This search looked among 10 crystals that contain germanium for one with a minimum direct gap of 1.8 eV, within 0.1 eV, calculating one candidate after another with optB88-vdW in SIESTA. Earlier calculations had already given the mean nearest-neighbour distance of every candidate. These values are listed below.

| candidate | structure | mean nearest-neighbour distance (Å) |
|---|---|---|
| SiGeO4 | P-3m1 | 1.67 |
| GeSnO3 | Amm2 | 2.00 |
| Si3Ge | P2_1/m | 2.40 |
| GeC3O8 | C2 | 1.43 |
| Mg2SiGeN4 | I-4 | 1.88 |
| Ge3SnS4 | Pm | 2.53 |
| GeSiC2 | R3m | 1.93 |
| Ca2SiGeN4 | I-4 | 1.96 |
| Zn2GeO4 | Cmmm | 1.93 |
| Cd2SiGeN4 | I-4 | 1.92 |

The choice was guided by earlier results for crystals that contain germanium, in which a larger mean nearest-neighbour distance mostly went with a smaller minimum direct gap.

1. For Ge3SnS4, the first candidate, the minimum direct gap came out as 1.3 eV.
2. Being too low, the result pointed to a smaller mean nearest-neighbour distance. GeSnO3 (2.00 Å) was calculated next and gave 1.9 eV.

This was the crystal that was sought, and the search stopped after two runs.